Calculations with VASP 6.6.1 at the LDA level were used to find the pressure for which the minimum direct gap of Ta3Al3N8 (P-6) lies within 0.02 eV of 1.43 eV. Only a fixed set of settings could be run, namely 0, 5, 10 and 15 GPa.

At 0 GPa, the first calculation yielded 1.74 eV.

Since the first result, taken at the outermost setting, was too high, only one direction was left to explore. The next run used 10 GPa and returned 1.59 eV.

That step moved toward the target without reaching it. The next run, further on at 15 GPa, gave 1.42 eV.

The result meets the target of 1.43 eV within the tolerance, which ended the search after three runs.

The runs described above are listed below in the order in which I carried them out.

| pressure (GPa) | minimum direct gap (eV) |
|---|---|
| 0 | 1.74 |
| 10 | 1.59 |
| 15 | 1.42 |